# Search among films with (010) faces for a target ionisation energy

An ionisation energy of 8.8 eV, within 0.1 eV, is looked for among 11 films with (010) faces. Candidates are calculated singly with HSE06@PBE in GPAW. All structures had been relaxed beforehand, with PBEsol. The band gap of each candidate, known from earlier calculations, is listed in the table below.

| candidate | crystal structure | film | band gap (eV) |
|---|---|---|---|
| RuTe2(010) | Pnnm | 6.4 Å | 0.343 |
| Pb3TeSe2(010) | P2_1/m | 8.8 Å | 1.381 |
| ZrHfO4(010) | P2_1/c | 4.8 Å | 6.079 |
| MgZn2O3(010) | Imm2 | 4.8 Å | 3.605 |
| Ge2SnTe3(010) | Cm | 4.2 Å | 0.851 |
| GaBSO2(010) | Ima2 | 9.0 Å | 2.178 |
| NaLiAl2O4(010) | C2/m | 4.3 Å | 4.056 |
| TaInO4(010) | P2/c | 17.4 Å | 4.853 |
| Na2CdCl4(010) | Pbam | 5.9 Å | 5.341 |
| Ge2SnC3(010) | Imm2 | 5.0 Å, H-capped | 3.469 |
| AlBN2(010) | Cm | 6.7 Å | 3.376 |

Among films with (010) faces, a larger band gap has mostly been found together with a higher ionisation energy in earlier results. The choice of the next candidate was guided by this. For TaInO4(010), the first candidate, an ionisation energy of 8.3 eV is calculated. Since the value is too low, a larger band gap is looked for. Na2CdCl4(010) (5.341 eV) is chosen and gives 8.0 eV. With Na2CdCl4(010), the result moved away from the target instead of toward it. The band gap is evidently not all that counts, and further candidates are tried. With the result below the target, ZrHfO4(010) is calculated next, as its band gap of 6.079 eV is larger. This yields 8.8 eV. With this, the sought crystal is found, and no further candidates were calculated.